**What strain along [0001] under uniaxial stress brings the minimum direct gap of ZnBeTeSe (R3m) to a target value**

Using HSE06@PBE in GPAW, I searched for the strain along [0001] under uniaxial stress at which ZnBeTeSe (R3m) has a minimum direct gap of 2.265 eV, within 0.006 eV. All calculations start from structures already relaxed with PBEsol. Keep in mind that calculations could only be done for 0, +1, +2 and +3 %.

First try: 0 %, which gives 2.326 eV.

With the first run at the end of the range already too high, the search could only move one way. Running +1 % gave 2.303 eV.

Based on a straight line through the previous two runs, about +2.7 % should do it. Running at +3 %, the nearest option, gives 2.210 eV.

From a linear estimate through the last two runs, the target should be near +1.8 %. The closest available setting, +2 %, gives 2.262 eV.

With that, the target is met within tolerance and no further runs are needed.